ZnCd3Se4 (I-42m): reaching a set band gap by adjusting number of layers

I am looking for the number of layers at which the band gap of ZnCd3Se4 (I-42m) comes to 1.28 eV (within 0.06 eV), using LDA in CP2K. I did not relax the structures in this step. They come from an earlier relaxation with PBE+D3(BJ). I have set up calculations at 1, 2, 3 and 5 layers only. Settings between these values are not possible.

My first calculation was at 5 layers. The result is 0.76 eV. First run: extreme setting, value too low. Remaining settings lie on one side. Run at 3 layers gives 1.00 eV.

The last step went the right way but not far enough, so I moved on to 1 layer, which gives 1.95 eV. With the target bracketed by 1 layer and 3 layers, I chose 2 layers between them. The result is 1.29 eV. This result lies within the tolerance, and I ended the search at this point.